# Crystals of four elements: search for a set mean nearest-neighbour distance

Which of 10 crystals of four elements had a mean nearest-neighbour distance of 2.0666 Å, to within 0.0200 Å, was determined by calculating one candidate at a time with SevenNet-l3i5 in SevenNet.

The candidates and their known values of mean atomic mass were as follows.

| candidate | structure | mean atomic mass (u) |
|---|---|---|
| ScTaPb2S6 | C2/m | 83.3 |
| ZnAl6SnN8 | Pm | 28.6 |
| Al4CoCu2Rh | P4/mmm | 49.6 |
| TaAlSn2O6 | P4/mmm | 54.1 |
| TiTaSn2O6 | Pmm2 | 56.2 |
| ZrTiSn2O6 | P4/mmm | 47.3 |
| MgZnCdO3 | P-3m1 | 41.7 |
| Ni3AgSn2Sb | Cm | 91.9 |
| CrInFeCu | P4mm | 71.6 |
| Ce2LuScO6 | P3m1 | 59.6 |

Since earlier results for crystals of four elements had mostly paired a higher mean atomic mass with a larger mean nearest-neighbour distance, this relation was used to pick the next candidate.

The search started with Al4CoCu2Rh, for which the result was 2.5362 Å.

The value lay above the target. ZnAl6SnN8, with a lower mean atomic mass of 28.6 u, was calculated next and gave 1.9131 Å.

A result that low called for a higher mean atomic mass. The next candidate, MgZnCdO3, with a mean atomic mass of 41.7 u, gave 2.1919 Å.

The search ended without a match. From the results so far and the rule that guided the search, the wanted crystal was expected to have a mean atomic mass between 28.6 u and 41.7 u, but none of the untried candidates fell in that range. The closest result was that of MgZnCdO3, at 2.1919 Å.